Goal: a Young's modulus of 250 GPa, within 5 GPa. Candidates: 8 crystals of three elements. Method: r2SCAN in VASP, one candidate per run.

Earlier calculations provide the mean nearest-neighbour distance. The table shows it for each candidate.

```
candidate                 mean nearest-neighbour distance (Å)
Co3PtSi4 (R3)                                           2.340
GaAlAs2 (P-4m2)                                         2.455
ScNbO4 (Cmmm)                                           1.997
Sr2Ti2O5 (P4/mmm)                                       2.128
Hg4SeS3 (P3m1)                                          2.586
ThRu2Ge2 (I4/mmm)                                       2.612
SrWO3 (cubic perovskite)                                2.161
Nb4CN3 (Pm-3m)                                          2.214
```

The rule for crystals of three elements is simple. A larger mean nearest-neighbour distance mostly comes with a lower Young's modulus. So mean nearest-neighbour distance guides the search.

First candidate: GaAlAs2. Result: 116 GPa. Below the target. The next candidate, SrWO3, has a smaller mean nearest-neighbour distance of 2.161 Å. It gives 222 GPa. Linear estimate for the mean nearest-neighbour distance: about 2.083 Å. Nearest remaining candidate: Sr2Ti2O5, with 2.128 Å. Result: 214 GPa. Sr2Ti2O5 went the wrong way, against the rule of thumb. The mean nearest-neighbour distance alone does not decide the result. We continue. Since the result is too low, the next candidate should have a smaller mean nearest-neighbour distance. ScNbO4, at 1.997 Å, gives 247 GPa. So this is the crystal we wanted. It meets 250 GPa.